## Search over pressure for a set lattice parameter c of W2SeO9 (P4/mmm)

The lattice parameter c of W2SeO9 (P4/mmm) should come to 11.27 Å (tolerance 0.01 Å). The pressure is varied, and each setting is calculated with PBE in VASP. We can set up runs at 0, 1.5, 3 and 4.5 GPa and at no other setting.

First run at 0 GPa: 11.33 Å. Pressure usually shortens the lattice parameters. With the value too high, that points to 3 GPa as the next setting. Result: 11.27 Å. This meets the target of 11.27 Å. Search ends.